At which biaxial strain in the plane normal to [111] does the pressure of ZnCu (CsCl type) reach 5.4 GPa, within 0.4 GPa? We answer this with PBEsol calculations in the unnamed code. Only -2.5, -2.08, -1.67, -0.83, +0.42, +0.83, +1.67, +2.08 and +2.5 % are available as settings for the runs.

The first run, at +1.67 %, gives −3.2 GPa. So far the result is too low. We know that stretching a crystal lowers the pressure in it, so the next run uses +0.83 % and gives −1.6 GPa. A straight line through the last two points meets the target at roughly −2.84 %. At −2.5 %, the nearest setting, we get 5.5 GPa. The result falls within the tolerance, and we stop after three runs.